# Value of the biaxial strain in the (001) plane for a chosen density in CoPd3Si3Ge (Pm)

At which biaxial strain in the (001) plane does the density of CoPd3Si3Ge (Pm) reach 7.643 g/cm³, within 0.010 g/cm³? PBE calculations in CP2K answer this. Calculations are available only at the following settings: -1, 0, +1 and +2 %.

A first run is made at 0 %. It gives 7.566 g/cm³.

It is known that stretching a crystal usually lowers its density. As the value is too low, the search moves to -1 % and obtains 7.637 g/cm³. The target of 7.643 g/cm³ is thus met within the tolerance, and the search stops here.